Setting the thickness of a film with (10-10) faces for a given band gap of InSb (wurtzite)

Sought is the thickness of a film with (10-10) faces at which InSb (wurtzite) has a band gap of 1.200 eV (within 0.040 eV). Calculations with PW91 in GPAW are used for this. All structures had been relaxed beforehand, with PBEsol. Runs may be carried out at 4, 8, 12 and 15.9 Å, and at no other settings.

A starting run at 12 Å yields 0.641 eV.

The result is too low, and the direction cannot be told from a single run. At 15.9 Å, 0.449 eV is then found.

Going this way led away from the target, so 8 Å is calculated instead, with 0.751 eV as the result.

The search is continued in the same direction, to 4 Å. This gives 1.206 eV.

This result is accepted, as it falls within the tolerance of the target. The search required four runs.